### Search over pressure for the density of CdSnS2 (P4mm)

Looking for the pressure that gives CdSnS2 (P4mm) a density of 5.13 g/cm³ (within 0.02 g/cm³). Using rev-vdW-DF2 in VASP. Settings are limited to 0, 0.5, 1 and 1.5 GPa. Other values cannot be run.

Run 1, at 1.5 GPa, gives 5.36 g/cm³. So far the value is too high. We know that pressure raises the density. That points to 0.5 GPa, which gives 5.14 g/cm³. This meets the target of 5.13 g/cm³. Done after two runs.